## Search over biaxial strain in the (111) plane for a chosen mean nearest-neighbour distance of Be4Se3S (P-43m)

At which biaxial strain in the (111) plane does the mean nearest-neighbour distance of Be4Se3S (P-43m) come to 2.1317 Å, within 0.0020 Å? This was determined from GFN1-xTB calculations in tblite. Runs can only be performed at the following settings: -3, -2, -1 and 0 %.

At 0 %, a value of 2.1729 Å is obtained. The value so far is too high. Since stretching a crystal usually moves its atoms apart, the next run uses −2 %, which gives 2.1451 Å. From a straight line through the two most recent results, the target should be met near −3.0 %. The run was made at −3 %, the nearest possible setting, giving 2.1317 Å. The target of 2.1317 Å is thus met within tolerance, and the search stops here.

For reference, the complete set of runs is given below, in the order in which they were performed.

```
strain (%),mean nearest-neighbour distance (Å)
0,2.1729
-2,2.1451
-3,2.1317
```